# Finding the thickness of a film with (001) faces that gives HfTa2C3 (Immm) its target density of states near the Fermi level

The question for HfTa2C3 (Immm) is at which thickness of a film with (001) faces its density of states near the Fermi level reaches 0.271 states/eV per atom, within 0.007 states/eV per atom. We answer it with r2SCAN+rVV10 calculations in VASP. We did not relax the structures in this step. That had already been done with PBE. The settings available for runs are 4.8, 9.6, 14.4 and 19.2 Å, and only those.

Our first run is at 19.2 Å. It comes out at 0.257 states/eV per atom.

The starting run used an end-of-range setting, and the result undershot. Only one side is left to try, so 14.4 Å comes next, with a result of 0.274 states/eV per atom.

That is inside the tolerance, so the search stops here after two runs.